# A step-by-step search among crystals that contain zinc for a target transverse speed of sound

Our task is to find a crystal. It should have a transverse speed of sound of 1.52 km/s, within 0.03 km/s. The candidates are 12 crystals that contain zinc, and we calculate them one by one with PET-OMat-S+D3(BJ) in UPET 0.3.1.

The table below lists the mean atomic mass of every candidate. These values are already known.

```json
[
  {"candidate": "Zn3Te2Se", "structure": "P3m1", "mean atomic mass (u)": 88.4},
  {"candidate": "Zn3TeSe2", "structure": "I-4m2", "mean atomic mass (u)": 80.3},
  {"candidate": "Zn3CdTe2Se2", "structure": "P3m1", "mean atomic mass (u)": 90.2},
  {"candidate": "ZnSe", "structure": "zinc blende", "mean atomic mass (u)": 72.2},
  {"candidate": "MgZn2Cd2Te5", "structure": "R3m", "mean atomic mass (u)": 101.8},
  {"candidate": "Zn2Hg3Te4Se", "structure": "Cm", "mean atomic mass (u)": 132.2},
  {"candidate": "MgZnCd3Te5", "structure": "R3m", "mean atomic mass (u)": 106.5},
  {"candidate": "Zn2TeSe", "structure": "R3m", "mean atomic mass (u)": 84.3},
  {"candidate": "Zr2TiZn3N6", "structure": "P31m", "mean atomic mass (u)": 42.5},
  {"candidate": "Zn3TeS2", "structure": "P3m1", "mean atomic mass (u)": 64.6},
  {"candidate": "ZnCd2Te2Se", "structure": "P3m1", "mean atomic mass (u)": 104.1},
  {"candidate": "CdZnS2", "structure": "P3m1", "mean atomic mass (u)": 60.5}
]
```

For crystals that contain zinc, a higher mean atomic mass mostly goes with a lower transverse speed of sound. Earlier results show this. It helps us pick the next candidate. Our first choice is Zn3TeS2. For it we obtain 2.37 km/s. The result is above what we want. We turn to MgZnCd3Te5, which has a higher mean atomic mass of 106.5 u. Its calculation gives 1.52 km/s. So this crystal matches the target of 1.52 km/s. We can stop the search now.